At which thickness of a film with (11-20) faces does the band gap of CdTe (wurtzite) reach 1.654 eV, within 0.020 eV? We answer this with PBEsol calculations in VASP. Our choice is restricted to 6.9, 9.2, 11.5 and 13.8 Å, because these are the only settings at which a run can be done.

We start at 6.9 Å and obtain 1.842 eV.

The first run used a setting at one end of the range, and its value came out too high. That leaves only settings on one side, so the next run uses 9.2 Å, which gives 1.655 eV. This is close enough to 1.654 eV, so the search is complete after two runs.